Using RPBE in SIESTA, we calculate the minimum direct gap of 12 crystals that contain gallium one by one until one reaches 1.1 eV within 0.1 eV. We take the crystal structures as relaxed with PBEsol and do not relax them again.

Each candidate comes with a known mean atomic mass, listed below.

```json
[
  {"candidate": "Ga5InN6", "structure": "P31m", "mean atomic mass (u)": 46},
  {"candidate": "YGa3In2N6", "structure": "P3m1", "mean atomic mass (u)": 51},
  {"candidate": "Al2GaBiO6", "structure": "Pm", "mean atomic mass (u)": 43},
  {"candidate": "Ga2CdO4", "structure": "spinel", "mean atomic mass (u)": 45},
  {"candidate": "ScAl2GaO6", "structure": "Pm", "mean atomic mass (u)": 26},
  {"candidate": "InGaZnO4", "structure": "R3m", "mean atomic mass (u)": 45},
  {"candidate": "Sc2Ga3In3O12", "structure": "R3", "mean atomic mass (u)": 42},
  {"candidate": "AlGa2P3", "structure": "I-4m2", "mean atomic mass (u)": 43},
  {"candidate": "Zn2GaInO5", "structure": "P6_3/mmc", "mean atomic mass (u)": 44},
  {"candidate": "GaInCu2O4", "structure": "P-3m1", "mean atomic mass (u)": 47},
  {"candidate": "Sc5GaIn2N8", "structure": "Cm", "mean atomic mass (u)": 40},
  {"candidate": "AlGaIn4N6", "structure": "P3m1", "mean atomic mass (u)": 53}
]
```

The choice follows a trend in earlier results for crystals that contain gallium: a higher mean atomic mass usually comes with a smaller minimum direct gap.

We begin with Zn2GaInO5, which gives 1.6 eV. The result exceeds the target. We therefore pick GaInCu2O4, whose mean atomic mass is higher at 47 u, and obtain 1.1 eV. This crystal meets 1.1 eV, and the search concludes.